Mean nearest-neighbour distance across crystals that contain manganese

The aim is a mean nearest-neighbour distance of 2.78 Å, within 0.03 Å, among 11 crystals that contain manganese. Each candidate gets its own PBE calculation in SIESTA 5.4.2. Candidates and their known mean atomic mass:

\begin{tabular}{lrr}
\hline
candidate & structure & mean atomic mass (u) \\
\hline
MnPbO3 & R3c & 62 \\
MnNiO3 & R-3 & 32 \\
Mn2TeSe & P4/mmm & 79 \\
MnCoNiSn & F-43m & 73 \\
MnPt3 & Cu3Au type & 160 \\
MnFeNi6 & P4/mmm & 58 \\
MnPdSb & half-Heusler & 94 \\
MnSe & NiAs type & 67 \\
CsRbMnF6 & F-43m & 43 \\
Ba2MnCrO6 & P4/mmm & 48 \\
KMnSb & P4/nmm & 72 \\
\hline
\end{tabular}

Earlier results for crystals that contain manganese show that those with a higher mean atomic mass mostly have a larger mean nearest-neighbour distance. This guides the choice among the candidates.

1. For MnNiO3, the first candidate, the calculated mean nearest-neighbour distance is 1.93 Å.
2. Too low. Next is MnPdSb, which has a higher mean atomic mass (94 u), giving 2.71 Å.
3. The result lies below the target, so the search moves to a higher mean atomic mass. MnPt3, at 160 u, gives 2.78 Å.

That matches the target within tolerance, and the search ends with this crystal.